We want a crystal with a longitudinal speed of sound of 4.343 km/s, to within 0.100 km/s, from a list of 12 crystals that contain gallium. The calculations, with PBEsol in the unnamed plane-wave code, go one candidate at a time.

The mean atomic mass needs no new calculation, since it is known for every candidate. Here it is.

| candidate | mean atomic mass (u) |
|---|---|
| GaIn3AsP3 (Pm) | 72.75 |
| AlGa3Sb3P (R3m) | 79.05 |
| AlGa2In3N6 (P31m) | 49.58 |
| GaNi9Ge2 (P-3m1) | 61.93 |
| Ba2TaGaO6 (Fm-3m) | 62.13 |
| LiGa2AgSe4 (I-4) | 71.27 |
| Al4GaInN6 (Cm) | 31.38 |
| Ga5SbAs4 (Imm2) | 77.01 |
| Ga2Ru (Fddd) | 80.17 |
| Ga2In3N5 (Imm2) | 55.39 |
| Mg2GaCuSe4 (I-42m) | 62.22 |
| AlGa3Bi2As2 (Cmm2) | 100.49 |

Among crystals that contain gallium, a higher mean atomic mass has mostly gone together with a lower longitudinal speed of sound in earlier results, and the search makes use of this.

Starting with LiGa2AgSe4, we find a longitudinal speed of sound of 3.782 km/s.

To bring the value up toward the target, we take Mg2GaCuSe4, with a lower mean atomic mass of 62.22 u. Its result is 4.385 km/s.

That result lies within the tolerance, which makes this crystal the one being sought. The search ends after two runs.